Which of the crystals of space group P-6m2 had the bulk modulus we wanted

The question was which of 11 crystals of space group P-6m2 had a bulk modulus of 197.6 GPa, within 7.0 GPa. We calculated the bulk modulus one candidate at a time, with MACE-MPA-0 in MACE 0.3.16.

From earlier calculations we already had the mean nearest-neighbour distance of each candidate, listed below.

| candidate | mean nearest-neighbour distance (Å) |
|---|---|
| Sc2AlGaO6 | 1.956 |
| Lu2ScGaS6 | 2.508 |
| Sc5InN6 | 2.158 |
| MnFe2Pt | 2.531 |
| Mg14InSb | 3.161 |
| ZrVN2 | 2.152 |
| Mn3Cu3Sn2 | 2.666 |
| Ge3Pb | 2.540 |
| Cr3WN4 | 2.059 |
| Co4GeSn | 2.415 |
| VMoP2 | 2.395 |

For crystals of space group P-6m2, earlier results suggested that when the mean nearest-neighbour distance was larger, the bulk modulus was mostly lower. That steered the choice. We picked Mn3Cu3Sn2 to start with, and it came out at 73.0 GPa. With the result below the target, we chose ZrVN2, which had a smaller mean nearest-neighbour distance at 2.152 Å, and got 214.9 GPa. We drew a straight line through the last two points, which hit the target at a mean nearest-neighbour distance of about 2.215 Å. The closest remaining candidate was Sc5InN6 (2.158 Å), and it came out at 157.4 GPa. Here is how this one ended. We were aiming for 197.6 GPa, and by then the results and the search rule had narrowed the mean nearest-neighbour distance to the range from 2.152 Å to 2.158 Å. None of the candidates still untried fell inside it, so the search stopped. The closest value came from ZrVN2, with 214.9 GPa.